This search looks among 11 crystals that contain gallium for a bulk modulus of 126.7 GPa, within 3.0 GPa, calculating one candidate at a time with MACE-MPA-0 in MACE. The table below lists the volume per atom of each candidate, taken from earlier calculations.

| candidate | structure | volume per atom (Å³) |
|---|---|---|
| Lu3GaO6 | R3 | 12.7 |
| Ca3GaN3 | P4/mmm | 16.5 |
| ScZrGa2 | Pmmm | 18.8 |
| Al2GaSbN4 | Pm | 13.0 |
| Ga3In5Pd4 | P-43m | 21.1 |
| Al4GaAs4P | R3m | 22.9 |
| AlGa3Sb2N2 | Cm | 19.1 |
| Ga5SbP4 | Imm2 | 22.4 |
| Al2GaIn4Sb7 | R3m | 33.4 |
| Ga6P5N | Cm | 18.9 |
| LiGaSeS | P3m1 | 18.1 |

For crystals that contain gallium, earlier results indicate that the bulk modulus is mostly lower where the volume per atom is larger, which informs the choice of candidate. First, AlGa3Sb2N2 is calculated, giving 48.0 GPa. Since the result is too low, Lu3GaO6 is chosen for its smaller volume per atom (12.7 Å³). It gives 157.8 GPa. From a linear estimate through the last two results, the target lies near a volume per atom of 14.5 Å³. The closest remaining candidate is Al2GaSbN4, at 13.0 Å³, giving 127.5 GPa. The search is complete, since this crystal's result is within the tolerance.